This section searches 10 crystals of four elements for a Young's modulus of 209.13 GPa, within 8.00 GPa. Each candidate is calculated in turn with PET-OMat-S in UPET 0.3.1. The mean nearest-neighbour distance of each candidate is known from earlier calculations. The table lists these values.

| candidate | structure | mean nearest-neighbour distance (Å) |
|---|---|---|
| Co2Ni2PdPt | P3m1 | 2.511 |
| Al3Ga3AsN5 | Cm | 1.981 |
| Ba2Mg3Hf2Co2 | P2/m | 2.823 |
| InAu2SnSb | P3m1 | 2.847 |
| NaFeP2S7 | C2 | 2.162 |
| HfTiSi2Ge2 | F222 | 2.638 |
| Mg3ZnCd2Te6 | Cm | 2.767 |
| Zr2VPd3Si3 | Amm2 | 2.535 |
| Li2HfWO6 | R3 | 1.972 |
| AlGa3Sb2P6 | P1 | 2.427 |

Within crystals of four elements, the Young's modulus is mostly lower where the mean nearest-neighbour distance is larger. This rule from earlier results directs the search.

Candidate 1 is Co2Ni2PdPt, with a Young's modulus of 232.98 GPa. This result is too high. A crystal with a larger mean nearest-neighbour distance is therefore next. This is HfTiSi2Ge2, with a mean nearest-neighbour distance of 2.638 Å. It gives 205.53 GPa. The target of 209.13 GPa is reached within the tolerance. This crystal is the answer, found after two runs.